# Drude plasma energy of CuPd (CsCl type) as a function of biaxial strain in the (110) plane

The question addressed here is at which biaxial strain in the (110) plane the Drude plasma energy of CuPd (CsCl type) comes to 6.024 eV, allowing a deviation of 0.007 eV. Calculations with r2SCAN, run in the unnamed plane-wave code, are used to answer it. The settings available for runs are -1.5, 0, +1.5 and +3 %, and each run uses exactly one of them.

The search begins at 0 %, where the result is 5.939 eV. The value is below the target. Since one run alone does not tell in which direction to go, a second one follows at -1.5 %, giving 6.024 eV. That result lies close enough to the target of 6.024 eV, and no further runs were needed.